We have 13 crystals that contain scandium and want the one whose effective electron mass is 0.24 mₑ, give or take 0.04 mₑ. Each candidate is calculated separately with SCAN in VASP. The crystal structures were relaxed beforehand with PBEsol, not with the method used for these values. The band gap of every candidate is available from previous calculations, listed below.

| candidate | band gap (eV) |
|---|---|
| YSc3In3N7 (R3m) | 1.2 |
| Y2Sc3N5 (R-3m) | 0.3 |
| Sc3Al2N5 (R-3m) | 0.9 |
| La2ScAlO6 (Fm-3m) | 3.7 |
| Sc3Ga2N5 (R-3m) | 1.3 |
| Sc2AlInN4 (R-3m) | 1.8 |
| ScBiH6 (Fm-3m) | 2.1 |
| ScAlO3 (Cm) | 4.6 |
| ScGaN2 (R-3m) | 1.2 |
| Sc3In2N5 (R-3m) | 1.6 |
| YScGaN3 (P3m1) | 1.2 |
| ScGa2In3N6 (Cm) | 1.1 |
| ScAlO3 (R-3) | 5.1 |

A rule of thumb from earlier work on crystals that contain scandium: where the band gap is larger, the effective electron mass is mostly larger. This guides the choice here. I started with ScAlO3 (R-3), which gives 3.92 mₑ. To bring the value down, the next candidate needs a smaller band gap. That is Y2Sc3N5, with 0.3 eV, which gives 0.21 mₑ. So this crystal is the one, found after two runs.